Which of 12 crystals of space group P3m1 has a minimum optical phonon frequency of 48 cm⁻¹, within 3 cm⁻¹? You calculate the minimum optical phonon frequency for one candidate at a time with SevenNet-l3i5 in SevenNet.

The table below lists the bulk modulus of each candidate, taken from earlier calculations.

| candidate | bulk modulus (GPa) |
|---|---|
| YScInN3 | 180.0 |
| TaMoAsC | 195.3 |
| Ga2Cu9Au | 128.7 |
| MgCd5Se3S3 | 48.9 |
| Al3Ga3SbAs5 | 58.8 |
| Hg4TeSe3 | 38.8 |
| CrMoC | 271.9 |
| Zn6TeS5 | 63.0 |
| AlCo2Ag2Bi | 72.6 |
| Hf3Ti3Si2C4 | 176.0 |
| AlGa4InSb6 | 33.2 |
| Ti3Nb3Al2C4 | 180.3 |

For crystals of space group P3m1, previous calculations show that bulk modulus and minimum optical phonon frequency mostly rise together. A higher bulk modulus thus points to a higher minimum optical phonon frequency, and we choose accordingly.

You start with Al3Ga3SbAs5, which gives 36 cm⁻¹.

The result lies below the target. You move to a higher bulk modulus and pick AlCo2Ag2Bi (72.6 GPa), which yields 49 cm⁻¹.

That matches the target of 48 cm⁻¹, and the search ends after two runs.